Adjusting strain along [001] under uniaxial stress to reach a target density in VMo3P4 (Pmm2)

The aim is to find the strain along [001] under uniaxial stress that brings the density of VMo3P4 (Pmm2) to 6.598 g/cm³, to within 0.007 g/cm³. Each run is a calculation with PBE in SIESTA. Calculations are available only at 0, +1, +2 and +3 %.

Starting at 0 %, the result is 6.687 g/cm³.

So far the value is too high. It is known that stretching a crystal usually lowers its density, and this points to +2 % as the next setting. The calculation there gives 6.617 g/cm³.

On a straight line through the last two runs, the target falls at roughly +2.5 %. The next run is therefore at +3 %, which gives 6.583 g/cm³.

Since +2 % and +3 % are neighbouring settings whose results bracket the target of 6.598 g/cm³, and neither is within the tolerance, no setting fits. The best available is +3 %, giving 6.583 g/cm³. Joining the two results by a straight line suggests about +2.6 %.